Question: which of 11 crystals with the half-Heusler structure has a maximum zone-centre phonon frequency without LO shift of 258.2 cm⁻¹, within 5.0 cm⁻¹? The maximum zone-centre phonon frequency without LO shift is calculated with PBE in CP2K, one candidate at a time. From earlier calculations, the candidates have the following volumes per atom:

```
candidate  volume per atom (Å³)
KAgO                     19.349
ZrPtSi                   19.198
NbFeSb                   17.869
TiPtSi                   17.101
LaPtBi                   28.562
PtMoSi                   17.335
ScHgGe                   23.380
TiNiSi                   14.474
ZrPtGe                   20.004
GaAuSi                   18.887
YPdBi                    25.720
```

The choice is guided by earlier results for crystals with the half-Heusler structure: a larger volume per atom has mostly come with a lower maximum zone-centre phonon frequency without LO shift.

First candidate: ScHgGe, with a maximum zone-centre phonon frequency without LO shift of 179.8 cm⁻¹. Since the result falls short of the target, the next candidate is chosen with a smaller volume per atom. This is NbFeSb, with a volume per atom of 17.869 Å³, and its calculation yields 256.6 cm⁻¹. With this result the search has found its crystal, after two runs.